For Si3GeC6 (R3m), which pressure gives a lattice parameter c of 44.19 Å? A result within 0.01 Å counts. We find out with rev-vdW-DF2 in VASP. Keep the available settings in mind. They are 0, 0.5, 1 and 1.5 GPa, and nothing in between.

First run: at 0 GPa, we get 44.40 Å. The last value was too high. Since pressure usually shortens the lattice parameters, the right move is toward 1 GPa. The result there is 44.19 Å. Good, that is within the tolerance. No more runs are needed.